### Selecting one of the crystals that contain germanium by its band gap

To find which of 14 crystals that contain germanium has a band gap of 1.996 eV within 0.080 eV, candidates are calculated one at a time with BLYP in VASP. The crystal structures had been relaxed with PBE before these calculations. Below, each candidate is listed with its mean atomic mass, which is known beforehand.

| candidate | mean atomic mass (u) |
|---|---|
| Ti2SiGe (P2/m) | 49.11 |
| SrZrAl2Ge2 (Imm2) | 63.01 |
| Si2Ge (C2/c) | 42.93 |
| In2Ge2O7 (C2/m) | 44.26 |
| CoPtSiGe (Pm) | 88.68 |
| Si3Ge (Imm2) | 39.22 |
| CoNiGe2 (Pmn2_1) | 65.72 |
| HfGeO4 (Cmmm) | 52.52 |
| W3SiGe5 (Fmm2) | 104.75 |
| SiGeN2O (Cm) | 28.95 |
| Ge3N4 (P31c) | 39.13 |
| GeSn (R-3m) | 95.67 |
| HfTi2GeO8 (P422) | 39.57 |
| Hf4SiGeSn2O16 (Pmmm) | 54.50 |

The choice is guided by a trend seen in earlier results for crystals that contain germanium: those with a higher mean atomic mass mostly show a smaller band gap.

1. For the first candidate, CoNiGe2, the result is 0.000 eV.
2. Since the value is too low, the search turns to a lower mean atomic mass, choosing SiGeN2O (28.95 u). It gives 3.329 eV.
3. Joining the last two results with a straight line points to a mean atomic mass of roughly 43.67 u. Of those left, In2Ge2O7, at 44.26 u, is nearest. It gives 1.806 eV.
4. A linear estimate places the target at a mean atomic mass of about 42.35 u. The nearest candidate still available is Si2Ge, with 42.93 u, and its result is 0.568 eV.
5. This step, to Si2Ge, went against the rule of thumb and away from the target. The mean atomic mass is therefore not everything, and the search continues. Since the value is too low, the search turns to a lower mean atomic mass, choosing Si3Ge (39.22 u). It gives 0.476 eV.
6. With Si3Ge, the value moved the wrong way despite the rule of thumb, showing that the mean atomic mass alone does not decide the outcome. The search continues from here. To bring the value up, a crystal with a lower mean atomic mass is chosen: Ge3N4, at 39.13 u. It gives 2.021 eV.

This is the crystal the search was looking for, found after six runs.